The aim was to find the biaxial strain in the (001) plane for which BiSb3Te2Se4 (Pm) has a density of 6.601 g/cm³, to a tolerance of 0.007 g/cm³. Calculations were carried out with PBE+D3(BJ) in Quantum ESPRESSO. Runs are available at 0, +0.8, +1.6 and +2.4 % and at no other settings.

We began at 0 %, which yielded 6.694 g/cm³. The value obtained so far was too high. Since stretching a crystal usually lowers its density, the next run used +1.6 %, which gave 6.604 g/cm³. The result is within the tolerance, and no further runs were needed. In total the search took two runs.